**Which biaxial strain in the (0001) plane gives SiGe (wurtzite) the minimum direct gap I want**

I wanted the biaxial strain in the (0001) plane at which SiGe (wurtzite) has a minimum direct gap of 0.82 eV, to within 0.02 eV. To find it, I ran PBEsol in GPAW. The only settings available for runs are -2.4, -1.6, -0.8 and 0 %.

I began with 0 % and got 0.38 eV. Since the starting setting was already an extreme one and the result was too low, I could only move in one direction. The next run, with −0.8 %, gives 0.52 eV. By a straight line through the two latest results the target lies at about −2.51 %. At −2.4 %, the closest available, I get 0.81 eV. That is within the tolerance, so the search ends here.